Which of the 12 crystals that contain carbon has a minimum direct gap of 0.57 eV, within 0.10 eV? We calculate the minimum direct gap of one candidate after another with r2SCAN in VASP 6.6.1. The mean atomic mass is already known for every candidate and is listed below:

| candidate | structure | mean atomic mass (u) |
|---|---|---|
| Rb2PdC2 | P-3m1 | 60.3 |
| AlInCO | P6_3mc | 42.5 |
| TiSi3C4 | Amm2 | 22.5 |
| Si3CO8 | P3m1 | 18.7 |
| SiC5 | P3m1 | 14.7 |
| CaHgC2O6 | R-3 | 36.1 |
| HfC | zinc blende | 95.3 |
| CsCdCO3F | P-6m2 | 46.3 |
| HfSi3C4 | P3m1 | 38.8 |
| HfSi2C3 | I-4m2 | 45.1 |
| Si2SnCO8 | Imm2 | 26.2 |
| KSeCN | Pbcm | 36.0 |

For crystals that contain carbon, earlier results indicate that the mean atomic mass and the minimum direct gap mostly move in opposite directions, with a higher mean atomic mass going with a smaller minimum direct gap. We let this guide the search.

Beginning with CsCdCO3F, we find a minimum direct gap of 2.07 eV.

The result is too high, so we pick Rb2PdC2, which has a higher mean atomic mass of 60.3 u. Its calculation gives 1.69 eV.

That is too high, so the next candidate should have a higher mean atomic mass: HfC, with 95.3 u, which gives 0.57 eV.

This is the crystal we were looking for, so the search ends here after three runs.